### Finding the thickness of a film with (11-20) faces at which KBrO3 (R3m) reaches a target minimum direct gap

This section seeks the thickness of a film with (11-20) faces that brings the minimum direct gap of KBrO3 (R3m) to 4.16 eV, within 0.01 eV. The calculations are done with PBE in VASP. Only the settings 9.1, 12.1, 15.1 and 18.1 Å were available for the runs.

First, 9.1 Å is tried, giving 4.35 eV. A value that is too high at an end of the range leaves just one direction to go. So the search moves to 12.1 Å. This run gives 4.28 eV. Although the last step moved toward the target, it fell short, and 15.1 Å is tried next, giving 4.16 eV. This is within the tolerance, so the search ends here.

In the table below, the runs described above appear in the order in which they were carried out.

| thickness (Å) | minimum direct gap (eV) |
|---|---|
| 9.1 | 4.35 |
| 12.1 | 4.28 |
| 15.1 | 4.16 |